Locating the wanted formation energy among crystals of space group I4mm

Task: find which of 13 crystals of space group I4mm has a formation energy of -0.842 eV/atom, within 0.100 eV/atom. The formation energy is calculated for one candidate at a time with PBEsol in VASP.

The following mean nearest-neighbour distances come from earlier calculations on the candidates.

```
candidate    mean nearest-neighbour distance (Å)
Al4CoNiPt2                                  2.51
CaPCl                                       2.41
CoCu3Ag                                     2.51
Zn2In3CdPt2                                 2.78
NiCu2AuSn2                                  2.55
CoPtRuSi6                                   2.36
Ba4BiPO                                     2.86
Ta3W4                                       2.69
HfTiPb3O7                                   2.12
KLaTiO4                                     2.10
CeCdCuO4                                    2.11
TaVSe5                                      2.33
Zr4Ti4Ag3Hg                                 2.84
```

The choice is guided by earlier results for crystals of space group I4mm: a larger mean nearest-neighbour distance there mostly comes with a higher formation energy.

KLaTiO4 comes first and gives -3.024 eV/atom. This is too low, so the next candidate has a larger mean nearest-neighbour distance: Ta3W4, with 2.69 Å. It gives 0.291 eV/atom. To lower the result, CaPCl is tried, with a smaller mean nearest-neighbour distance of 2.41 Å. It gives -0.845 eV/atom. This crystal is the one sought, and the search ends.